The task was to determine at which share of Zr replaced by Hf Zr2SiC (Pmc2_1) has a volume per atom of 14.540 Å³ to within 0.030 Å³. I answered it with r2SCAN runs in the unnamed code. Only the settings 0, 25, 50, 75 and 100 % are open to me for calculations.

The first run, at 100 %, gave 14.141 Å³.

Because the first result was too low at the extreme setting, only one side of the range is left to search. I took 75 % next and obtained 14.258 Å³.

The linear estimate from the two latest runs is 15 %. Taking the nearest setting, 25 %, I obtained 14.520 Å³.

The result lies within the tolerance of the target, so no further runs are needed.